The question is at which pressure the change in volume per atom of AlNi2W (Heusler) reaches -5.376 %, within 0.200 %. It is answered by calculations with PBEsol in Quantum ESPRESSO. At settings other than 4, 8, 12 and 16 GPa, no runs could be done.

At 16 GPa, the first calculation yields -5.839 %.

At the outermost setting the first result falls short of the target. The remaining candidates all lie on one side of it, so 12 GPa follows, with the result -4.616 %.

The search ends without a setting that satisfies the tolerance. The results for 12 GPa and 16 GPa, which are neighbours in the available range, enclose the target of -5.376 %. The closer one belongs to 16 GPa and equals -5.839 %. The linear estimate for the target is 14.5 GPa.